Matching a set electron affinity within a group of films with (11-20) faces

We look among 10 films with (11-20) faces for an electron affinity of 3.359 eV within 0.060 eV, calculating one candidate after another with PW91 in SIESTA 5.4.2. Structures: relaxed with PBE before these calculations.

Earlier calculations give the band gap of each candidate:

```
candidate,crystal structure,film,band gap (eV)
NaHClF(11-20),R3m,8.1 Å,5.09
Si5Ge(11-20),P3m1,"3.9 Å, H-capped",2.17
Sc3Al2BN6(11-20),–,"9 Å, B at the surface",0.79
InBPN(11-20),P3m1,5.1 Å,0.42
Al2PN(11-20),P3m1,12.2 Å,0.77
Al2BAs3(11-20),P3m1,5.8 Å,0.21
AlInSbAs(11-20),R3m,8.7 Å,0.98
Cd5Te2Se2S(11-20),R3m,6.7 Å,1.59
Si2GeC(11-20),R3m,3.6 Å,0.84
AlBN2(11-20),P3m1,4.3 Å,1.82
```

Guide: for films with (11-20) faces, earlier results show a smaller electron affinity mostly where the band gap is larger.

For Si5Ge(11-20), tried first, the electron affinity comes out at 2.982 eV. The result is too low. Cd5Te2Se2S(11-20), with the smaller band gap of 1.59 eV, follows and gives 3.986 eV. The last two results, joined by a straight line, point to a band gap near 1.95 eV. AlBN2(11-20), at 1.82 eV, comes nearest and gives 3.141 eV. Result: none found. The results so far and the search rule place the wanted band gap between 1.59 eV and 1.82 eV, but no untried candidate lies in that range. Closest: AlBN2(11-20), with 3.141 eV.